The question addressed is which strain along [010] under uniaxial stress brings the volume per atom of Si2PbC3 (Imm2) to 12.378 Å³, within 0.010 Å³. Answers are obtained from PBEsol+D3(BJ) calculations carried out in VASP. Calculations are available only at the following settings: 0, +0.8, +1.6 and +2.4 %.

Starting at 0 %, one obtains 12.294 Å³. So far the value is too low. It is known that stretching a crystal usually gives it more volume. The search therefore moves to +0.8 %, and the result is 12.352 Å³. The last step moved in the right direction but not far enough. The next run is therefore made further on, at +1.6 %, and gives 12.409 Å³. The search ends without a setting that satisfies the tolerance. Between the neighbouring settings +0.8 % and +1.6 % the result passes the target of 12.378 Å³, but neither is close enough. The best available is +0.8 %, at 12.352 Å³. Linear interpolation places the target at about +1.16 %.